I wanted to find the biaxial strain in the (0001) plane at which the density of MgSc2C2 (P-6m2) reaches 2.97 g/cm³, within 0.01 g/cm³, using PBE calculations in Quantum ESPRESSO 7.5. Calculations can be carried out at -1, -0.5, 0, +0.5 and +1 % and at no other setting.

I started at -0.5 % and obtained 2.95 g/cm³. The value so far is too low. Since stretching a crystal usually lowers its density, I moved to -1 %, which gave 2.97 g/cm³. The result lies within the tolerance of the target, so no further runs are needed.